The aim is to find the strain along [010] under uniaxial stress at which SiO2 (C222_1) attains a volume per atom of 15.353 Å³, to within 0.020 Å³. Calculations with r2SCAN in the unnamed code provide the answer. We restrict the runs to 0, +1.5, +3 and +4.5 %, and no intermediate settings are computed.

The search starts at 0 %, where the result is 14.909 Å³.

The current result is too low, and stretching a crystal usually gives it more volume. The next run therefore uses +1.5 % and yields 15.006 Å³.

The last step goes the right way but not far enough, so the next run moves further, to +3 %, and gives 15.159 Å³.

The linear estimate from the last two runs points to about +4.9 %. We run the nearest available setting, +4.5 %, and obtain 15.352 Å³.

This meets the target of 15.353 Å³ within the tolerance, so no further runs are needed.

The runs discussed above appear in order in the following table.

| strain (%) | volume per atom (Å³) |
|---|---|
| 0 | 14.909 |
| 1.5 | 15.006 |
| 3 | 15.159 |
| 4.5 | 15.352 |